Calculations with VASP at the PBEsol level are applied to 11 crystals that contain manganese, one at a time, to find a crystal whose volume per atom is 11.676 Å³ within 0.200 Å³.

The mean atomic mass of every candidate is already known and is listed in the following table.

| candidate | structure | mean atomic mass (u) |
|---|---|---|
| Mn8Co4Si3Ge | P-43m | 52.0 |
| LiMnO2 | Fddd | 23.5 |
| La4Mn3CoSi4 | Pmm2 | 74.3 |
| MnCr2Ni2Pt3 | Cmmm | 107.7 |
| Mn3Ge | P6_3/mmc | 59.4 |
| Mn3Al | Cu3Au type | 47.9 |
| Mn3Zn4Pt | Cmmm | 77.7 |
| ZrMn2 | P6_3/mmc | 67.0 |
| Mn5Co3 | I4/mmm | 56.4 |
| MnFeB | P4/mbm | 40.5 |
| BaMnO3 | P6_3/mmc | 48.1 |

Earlier results for crystals that contain manganese point to a common trend: where the mean atomic mass is higher, the volume per atom is mostly larger as well. This relation guided the choice of candidates. The first candidate is ZrMn2, whose volume per atom comes out as 13.787 Å³. Too high a result leads next to Mn8Co4Si3Ge, whose mean atomic mass of 52.0 u is lower, and the calculation gives 10.820 Å³. Joining the last two results by a straight line suggests a mean atomic mass near 56.3 u. The nearest remaining candidate is Mn5Co3, with 56.4 u, for which the result is 10.273 Å³. The value for Mn5Co3 departs from the target rather than approaching it, a reminder that the mean atomic mass is not the only factor involved. As the result falls short of the target, the search turns to a crystal with a higher mean atomic mass, namely Mn3Ge (59.4 u), and obtains 11.498 Å³. As this result meets the target within the tolerance, this crystal is the one being looked for, and the search was complete after four runs.